The aim was to find, among 10 crystals that contain aluminium, one whose density is 5.126 g/cm³ to within 0.090 g/cm³. I used PBEsol in Quantum ESPRESSO 7.5 and calculated one candidate at a time.

Below, each candidate is listed with its known mean atomic mass.

| candidate | structure | mean atomic mass (u) |
|---|---|---|
| AlBiO3 | R3c | 56.79 |
| Al3Cu5 | Cmmm | 49.83 |
| ScHf2AlO7 | C2 | 49.17 |
| TiAl2Mo3C2 | P3m1 | 51.71 |
| Al2In3BN6 | Cm | 41.11 |
| Al3InPd2 | Fmm2 | 68.10 |
| AlB3N4 | Pm | 14.43 |
| Al3InO6 | R32 | 29.18 |
| SrLaAlO4 | I4mm | 45.36 |
| Sc5AlN6 | P2/m | 27.98 |

For crystals that contain aluminium, earlier results indicate that a higher mean atomic mass mostly goes with a higher density, and I chose the candidates with this in mind. A first run for ScHf2AlO7 gives 6.638 g/cm³. Too high, so I looked for a lower mean atomic mass and took Sc5AlN6 (27.98 u). The result is 4.340 g/cm³. A straight line through the last two results puts the target at a mean atomic mass of about 35.23 u. Of the remaining candidates, Al2In3BN6 comes nearest, at 41.11 u. It gives 5.703 g/cm³. A straight line through the last two results puts the target at a mean atomic mass of about 35.55 u. Of the remaining candidates, Al3InO6 comes closest (29.18 u), and it gives 5.081 g/cm³. So this is the crystal that the search was meant to find, reached after four runs.